# Search for the biaxial strain in the (010) plane that gives SrHfNi4Si4 (C2/m) a target density of states near the Fermi level

The search concerns SrHfNi4Si4 (C2/m): which biaxial strain in the (010) plane gives a density of states near the Fermi level of 0.642 states/eV per atom, within 0.005 states/eV per atom? It is carried out with PBEsol in VASP. Only the settings -3, -1.5, 0, +1.5 and +3 % can be used for runs.

At 0 %, the first result is 0.632 states/eV per atom. This lies below the target. For a second point, the run at +1.5 % gives 0.656 states/eV per atom. 0 % and +1.5 % are neighbouring settings. The target of 0.642 states/eV per atom lies between their results, but neither is within the tolerance. The closest is 0 %, with 0.632 states/eV per atom. Linear interpolation between the two results puts the target at about +0.6 %.